This search determines the pressure that brings the lattice parameter a of Cr2FeS4 (spinel) to 9.771 Å, within 0.020 Å. Calculations use PET-OMat-S and are performed in UPET 0.3.1. Runs are available only at the following settings: 0, 2, 4 and 8 GPa.

The first run is made at 0 GPa and gives 9.974 Å. Because pressure usually shortens the lattice parameters, and the value obtained so far is too high, the search moves to 2 GPa. This run gives 9.870 Å.

A straight line through the last two runs reaches the target at about 3.9 GPa. The nearest available setting is 4 GPa, which gives 9.771 Å. This is within the tolerance, and the search ends.